At which pressure does the Fermi velocity of SnSb (P6/mmm) reach 14.000 ×10⁵ m/s, to within 0.040 ×10⁵ m/s? Calculations with LDA in CP2K 2026.2 are used to find out. Runs are possible at 0, 1.5, 3 and 6 GPa and at no other settings.

A first calculation at 0 GPa yields 13.836 ×10⁵ m/s.

With the first run already at an end of the range and its value too low, there was just one direction left to go. Moving that way to 3 GPa gave 14.200 ×10⁵ m/s.

A straight line through the last two runs reaches the target at about 1.4 GPa. The nearest available setting is 1.5 GPa, which gives 14.017 ×10⁵ m/s.

This is within the tolerance of the target, and the search is complete.

All of the runs set out above are collected in the following table, in the order in which they were made.

```
pressure (GPa)  mean Fermi velocity (×10⁵ m/s)
0                                       13.836
3                                       14.200
1.5                                     14.017
```